This section determines the strain along [001] under uniaxial stress for which Ti2Ni (Fd-3m) attains a volume per atom of 14.776 Å³, to within 0.007 Å³, using PET-MAD-S 1.6 calculations in UPET 0.3.1. It should be kept in mind that the runs are restricted to the settings -2.4, -1.2, 0, +1.2 and +2.4 %.

Starting at -2.4 %, the calculation returns 14.740 Å³.

So far the value is too low. Since stretching a crystal usually gives it more volume, the next setting should lie on the side that corrects this, and -1.2 % was chosen. It gave 14.771 Å³. With this result the target of 14.776 Å³ is met within the tolerance, and the search ends.